Out of 14 crystals that contain aluminium, which one has an effective hole mass of 0.168 mₑ (within 0.010 mₑ)? To find out, we calculated the effective hole mass for the candidates one after the other, using PBEsol+D3(BJ) in GPAW 26.7.0. The structures we used were relaxed beforehand with a different method, r2SCAN.

Here are the band gaps of all the candidates, as found in earlier calculations.

```
candidate          band gap (eV)
AlGa2P3 (Cm)                1.41
AlGa5N6 (R3)                2.33
Al6SbAs4P (C222)            1.08
Al2Ga6AsP7 (P3m1)           1.21
AlInAs2 (Cm)                0.55
Al3SbAs2 (I-4m2)            1.10
Al2SbAs (Pmn2_1)            0.82
AlGa2In3P6 (Cm)             0.93
Al4GaP5 (Imm2)              1.46
Al5SbAs4 (Imm2)             0.84
Al6SbAsP4 (C222)            1.07
AlInP2 (Cm)                 1.51
Al3In3As5P (Cm)             0.65
Al2SeS2 (Imm2)              1.13
```

Our choice was guided by earlier results for crystals that contain aluminium, where those with a larger band gap mostly also have a larger effective hole mass.

First we calculated Al5SbAs4: 0.337 mₑ.

Since this is too high, the next candidate should have a smaller band gap. We chose AlInAs2 (0.55 eV) and got 0.126 mₑ.

Following a straight line through the last two points, the target should be at a band gap of roughly 0.61 eV. Al3In3As5P (0.65 eV) is the closest remaining candidate, and it gives 0.152 mₑ.

That falls short of the target. Moving to a larger band gap, we tried Al2SbAs at 0.82 eV, which gives 0.334 mₑ.

So the search stops here. To reach the target of 0.168 mₑ, the band gap would need to lie between 0.65 eV and 0.82 eV, judging from our results and the rule behind the search. None of the untried candidates has a band gap in that window. The nearest result came from Al3In3As5P, at 0.152 mₑ.